Finding the shear strain between [0001] and [1-100] that gives YAlO3 (R-3c) a chosen band gap

For YAlO3 (R-3c), the question is which shear strain between [0001] and [1-100] gives a band gap of 4.94 eV within 0.01 eV. It is answered with PBEsol calculations, run in VASP. The choice is limited to 0, +1.12, +2.25 and +3.38 %, since these are the only settings at which runs can be made.

The first run, at 0 %, gives 5.04 eV. The search began at the edge of the available settings, where the result came out too high. This leaves one direction open, and the run with +2.25 % gives 4.88 eV. A linear estimate from the last two results places the target near +1.4 %, so the next run is at +1.12 %, the closest setting. It gives 4.94 eV. The target, 4.94 eV, is reached within the tolerance, so the search ends.